The mean nearest-neighbour distance of Zn5CdSe3S3 (Cm) depends on the biaxial strain in the (001) plane. The aim is a value of 2.405 Å, within 0.001 Å. The runs use SevenNet-0 in SevenNet 0.13.0. Calculations are available only at -1.5, -1, -0.5 and 0 %.

The search starts at 0 %. The result is 2.409 Å.

A result that is too high calls for a change of setting. The change is chosen because stretching a crystal usually moves its atoms apart. -0.5 % is taken next. It yields 2.405 Å.

This is within the tolerance. The search ends here.